We want to find the biaxial strain in the (0001) plane at which NaTlO2 (R-3m) has a band gap of 2.54 eV, within 0.01 eV. To find it, we use calculations with PBE0@PBE, carried out in GPAW. The crystal structures were relaxed beforehand with PBEsol, a different method from the one used for these values. Calculations are available only at the following settings: -3, -2, -1 and 0 %.

At 0 %, the first calculation gives 2.43 eV. Since the first run already sat at one end of the range of settings and its value was too low, the remaining candidates all lie on one side of it. Of these, -1 % comes next, and it gives 2.49 eV. A straight line through the last two runs reaches the target at about -1.8 %. The nearest available setting is -2 %, which gives 2.54 eV. With this, the target of 2.54 eV is met within the tolerance, and the search is complete.